The transverse strain of MnFe14Co (Cmmm) is to be brought to 0.168 % (tolerance 0.030 %) by varying the strain along [100] under uniaxial stress. Each run uses PET-OMat-S in UPET 0.3.1. Settings that can be run are limited to -1, -0.5, +0.5 and +1 %.

First run at -1 %: 0.308 %. Current value: too high. Since a crystal that is stretched in one direction usually shrinks across it, the next setting is -0.5 %. Result: 0.152 %. That meets the target: at -0.5 %, 0.152 %, after two runs.